Here the aim is to find, among 15 crystals of space group R-3, one with a volume per atom of 36.2 Å³, within 1.0 Å³. The calculations use PET-OMat-S+D3(BJ) in UPET 0.3.1 and cover one candidate at a time.

The candidates and their known values of mean atomic mass are shown below.

```
candidate  mean atomic mass (u)
Li8HfO6                      22
Ti3SiO8                      25
Al2O3                        20
ScCu3Se3                     68
ScCl3                        38
Na2SnTeO6                    39
ZnSnO3                       46
PI3                         103
MgPSe3                       58
HfSn2S6                      68
ScInB2S6                     37
AsI3                        114
YScB2S6                      35
SiSn3O8                      43
SiGe3O8                      31
```

Earlier work on crystals of space group R-3 gives a rule. A higher mean atomic mass mostly means a larger volume per atom. The search follows this rule.

The search begins with Ti3SiO8, which gives 9.0 Å³. This falls short of the target. The next crystal, PI3, has a higher mean atomic mass of 103 u. Its result is 36.9 Å³. That matches the target. No further crystal needs to be checked.